Screening single layers for a specified work function

Among 9 single layers, a work function of 5.804 eV (tolerance 0.060 eV) is sought. Each candidate is calculated in turn with PBEsol using the unnamed plane-wave code. The mean nearest-neighbour distance of each candidate is known from previous calculations:

| candidate | mean nearest-neighbour distance (Å) |
|---|---|
| Hf3TiTe8 | 2.8170 |
| ReTeSe | 2.5412 |
| ZrHfTeSe3 | 2.6893 |
| NiPd5Br2 | 2.6394 |
| RuBr3 | 2.4762 |
| TaO2 | 2.0669 |
| Ti3SeS5 | 2.4036 |
| CuBrCl | 2.2960 |
| VCr2Te4S2 | 2.4079 |

The choice follows a trend seen in earlier results for single layers: where the mean nearest-neighbour distance is larger, the work function is mostly smaller. The search starts with VCr2Te4S2, which gives 4.729 eV. The value is below the target, so CuBrCl comes next. Its mean nearest-neighbour distance, 2.2960 Å, is smaller, and its result is 6.130 eV. A straight line through the last two results puts the target at a mean nearest-neighbour distance of about 2.3220 Å. Of the remaining candidates, Ti3SeS5 comes nearest, with 2.4036 Å. It gives 5.660 eV. Outcome: none. Interval for the mean nearest-neighbour distance, from the results and the search rule: 2.2960 Å to 2.4036 Å. Untried candidates in that interval: none. Closest result: Ti3SeS5, 5.660 eV.